We calculate the in-plane stress of SiPbF6 (R-3) with LDA in Quantum ESPRESSO 7.5 at several values of the biaxial strain in the (10-10) plane, and stop when it reaches −0.423 GPa within 0.040 GPa. At present the workflow accepts just the settings -1, -0.5, +0.5 and +1 %.

At +1 %, the first calculation yields 0.455 GPa. The result so far is too high. Since more stretching needs more tensile stress, the search moves to +0.5 %, which gives 0.279 GPa. By a linear estimate, the target lies at about −1.49 %. The run at −1 %, the nearest available setting, gives −0.439 GPa. The value is close enough to −0.423 GPa, so no further runs follow.